# Screening of crystals that contain germanium for a given minimum direct gap

Calculations with PBEsol in the unnamed code were used to find which of 12 crystals that contain germanium has a minimum direct gap of 2.986 eV, within 0.100 eV. We calculated one candidate at a time. The following table reports, for each candidate, the mean nearest-neighbour distance obtained in earlier calculations.

| candidate | mean nearest-neighbour distance (Å) |
|---|---|
| Hf3GeO8 (P-43m) | 1.96 |
| Si5Ge6Sn (C2) | 2.41 |
| TiSi4GeN8 (Pm) | 1.75 |
| Na4GeO4 (P-1) | 2.02 |
| ZnBeGeSnP4 (I-4) | 2.25 |
| SiGeSn2O8 (Cmmm) | 1.86 |
| Zr4GeO10 (R-3m) | 2.13 |
| Si5GeC6 (P3m1) | 1.89 |
| Ag6WGeS8 (Pm) | 2.31 |
| Zr2SiGeO8 (I-4m2) | 1.76 |
| Si3GeO8 (C2) | 1.63 |
| Ca3GeSe4 (Pmmm) | 2.88 |

In earlier results for crystals that contain germanium, crystals whose mean nearest-neighbour distance is larger mostly have a smaller minimum direct gap. We rely on this trend when selecting candidates.

The first candidate was Hf3GeO8, with a minimum direct gap of 4.365 eV. To lower the result, the next candidate needed a larger mean nearest-neighbour distance. ZnBeGeSnP4, with 2.25 Å, gave 1.139 eV. The last two results define a straight line that reaches the target at a mean nearest-neighbour distance of about 2.08 Å. The nearest remaining candidate, Zr4GeO10 with 2.13 Å, gave 2.375 eV. A linear estimate from the last two results places the target near a mean nearest-neighbour distance of 2.07 Å. The closest remaining candidate is Na4GeO4 (2.02 Å), which gave 2.981 eV. It is therefore the crystal that was looked for. The search required four runs.